The biaxial strain in the (001) plane that gives Cs2SeBr6 (Fm-3m) a chosen mean nearest-neighbour distance

At which biaxial strain in the (001) plane does the mean nearest-neighbour distance of Cs2SeBr6 (Fm-3m) reach 2.8976 Å? A deviation of 0.0005 Å is allowed. The runs use PBE in SIESTA. The settings at which a calculation may be performed are restricted to -1, -0.5, 0, +0.5 and +1 %.

Start at 0 %. The result is 2.9025 Å. So far the result was too high. It is known that stretching a crystal usually moves its atoms apart. That pointed to -1 % as the next setting. The run gave 2.8932 Å. The last two runs give a straight line. That line hits the target at roughly -0.53 %. So the next run is at -0.5 %. It yields 2.8979 Å. This is within the tolerance. The search ends here.